Which biaxial strain in the (100) plane gives MoSeS (Cm) a density of 6.12 g/cm³, within 0.01 g/cm³? This is found by calculation, with PBE+D3(BJ) in VASP 6.6.1. The available settings are 0, +0.5, +1 and +1.5 %, and no others.

The first run, at +0.5 %, gives 6.14 g/cm³. So far the result is too high. It is known that stretching a crystal usually lowers its density. The search therefore moves to +1 %, which gives 6.09 g/cm³. No setting meets the tolerance. The target of 6.12 g/cm³ lies between the results for +0.5 % and +1 %, which are neighbouring settings, but neither is close enough. The nearer is +0.5 %, at 6.14 g/cm³. A straight line between the two results reaches 6.12 g/cm³ at about +0.70 %.